The search concerns 8 crystals of space group R3m that contain tin, and the goal is a density of states near the Fermi level of 0.46 states/eV per atom, within 0.01 states/eV per atom. With PBE in FLEUR MaX-R8.1, the candidates are calculated one at a time.

Already available for all candidates is the mean atomic mass, listed in the following table.

```
candidate   mean atomic mass (u)
AuSnTeSe                  130.56
Si5Ge3Sn2                  59.57
Hg3Pt2Sn                  185.11
GeSn2C                     80.52
Ni3PtSn4                  105.75
In3Pt2Sn                  142.22
Cd4SnTeSe4                101.18
Ni3IrSn4                  105.39
```

Earlier results for crystals of space group R3m that contain tin show that those with a higher mean atomic mass mostly have a higher density of states near the Fermi level. This trend guides the choice of candidates.

For Ni3PtSn4, the first candidate, the calculation gives 0.39 states/eV per atom.

This is too low, so a crystal with a higher mean atomic mass comes next: AuSnTeSe, with 130.56 u. It gives 0.43 states/eV per atom.

A linear estimate from the two latest results places the target near a mean atomic mass of 149.17 u. Among the remaining candidates, In3Pt2Sn (142.22 u) is closest, and its result is 0.41 states/eV per atom.

Here the rule of thumb fails, as the value for In3Pt2Sn has moved away from the target. Other factors besides the mean atomic mass must play a part, and further candidates are needed. Being too low, the value points to a higher mean atomic mass. Accordingly, Hg3Pt2Sn (185.11 u) is calculated next, giving 0.46 states/eV per atom.

With this result inside the tolerance, the search among the crystals stops here.